Screening crystals of space group P-3m1 for a target effective hole mass

Which of 10 crystals of space group P-3m1 has an effective hole mass of 1.658 mₑ, to within 0.060 mₑ? The effective hole mass is calculated with revTPSS in VASP, one candidate at a time. The following table lists the minimum direct gap of the candidates, as found in earlier calculations.

| candidate | minimum direct gap (eV) |
|---|---|
| Bi2O3 | 1.503 |
| Mg3SO2 | 0.504 |
| LaAl2BiO6 | 2.530 |
| CaZn2N2 | 0.645 |
| As2O3 | 1.562 |
| LaYAl2O6 | 3.692 |
| Mg3As2 | 1.149 |
| CaZn2P2 | 1.164 |
| Mg2ZnO3 | 3.159 |
| LaScAl2O6 | 3.929 |

In earlier results for crystals of space group P-3m1, those with a larger minimum direct gap have mostly had a larger effective hole mass, so we choose candidates with this in mind.

The search opens with Mg3As2, which gives 0.195 mₑ.

Since the value is too low, we choose LaScAl2O6, with a larger minimum direct gap of 3.929 eV, and obtain 1.640 mₑ.

This crystal is therefore the one we wanted, found after two runs.